In this example we search for a value of the biaxial strain in its plane. At that value, the minimum direct gap of In2PBr (single layer) should be 1.457 eV, give or take 0.010 eV. We use HSE06@PBE in GPAW 26.7.0 for every run. Keep in mind how the structures were prepared. They were relaxed earlier with PBEsol. Only the following settings can be chosen for a run: -1.2, 0, +1.2 and +2.4 %.

Our starting point is +2.4 %. There the calculation gives 1.272 eV. A result that is too low at the outermost setting leaves only one direction open. The subsequent run therefore used 0 %, for which the value was 1.459 eV. We have hit the target within the tolerance. The search is over.